At what biaxial strain in its plane does the effective hole mass of Ge5Sn3Se4S4 (single layer) reach 0.244 mₑ, within 0.008 mₑ? Calculations with PBEsol in GPAW 26.7.0 were used to find out. Bear in mind that we can only look at 0, +1, +2 and +3 %, since those are the settings for which runs can be done here.

Starting from 0 %, the first result is 0.186 mₑ.

The first run sat at one end of the available settings and its value came out too low. That leaves only the settings on one side, so the next run uses +2 %, which gives 0.260 mₑ.

The target lies between the results at 0 % and +2 %, so the next run is at +1 %, between the two. It gives 0.218 mₑ.

The search ends without a match. Settings +1 % and +2 % sit next to each other and bracket the target of 0.244 mₑ, yet both miss it by more than the tolerance. Of the two, +2 % comes closest at 0.260 mₑ, and linear interpolation puts the target at roughly +1.6 %.

Each run discussed above appears in the table below, in the order it was performed.

```
strain (%)  hole mass (mₑ)
0                    0.186
2                    0.260
1                    0.218
```